The biaxial strain in the (11-20) plane is varied until the volume per atom of GaAlN2 (P3m1) comes to 10.559 Å³, within 0.020 Å³. The runs use r2SCAN+rVV10 in the unnamed plane-wave code. The available settings are -3, -2, -1 and 0 %, and no others can be run.

Starting at 0 %, the calculation gives 10.843 Å³. The current result is too high, and stretching a crystal usually gives it more volume. The search therefore continues with -2 %, which gives 10.559 Å³. This result is close enough to the target, so no further run is needed.